The search is for one of 10 crystals of space group Cmmm that contain nickel with a shear modulus of 76.07 GPa, give or take 1.00 GPa. Each candidate is calculated in turn with EAM in LAMMPS 22 Jul 2025. Previous calculations provide a starting point: the mean nearest-neighbour distance of each candidate, shown here.

```
candidate,mean nearest-neighbour distance (Å)
FeCoNi2,2.50
Fe5Co3Ni2,2.51
Fe2CoNi,2.51
Fe14CoNi,2.47
NiAg3,2.82
Fe2CoNi2Pt3,2.55
Fe4Ni3Pt,2.50
FeNi9Pt2,2.48
CoNi2Cu,2.50
Fe7NiPt8,2.61
```

For crystals of space group Cmmm that contain nickel, earlier results show that mean nearest-neighbour distance and shear modulus tend to move in opposite directions: a larger mean nearest-neighbour distance mostly means a lower shear modulus. We use this to pick the next candidate. Our first calculation, for FeNi9Pt2, gives 71.83 GPa. Since the value falls short, we look for a smaller mean nearest-neighbour distance and choose Fe14CoNi, with 2.47 Å. Its result is 75.52 GPa. With this result, the search is over: this is the crystal we wanted, found after two runs.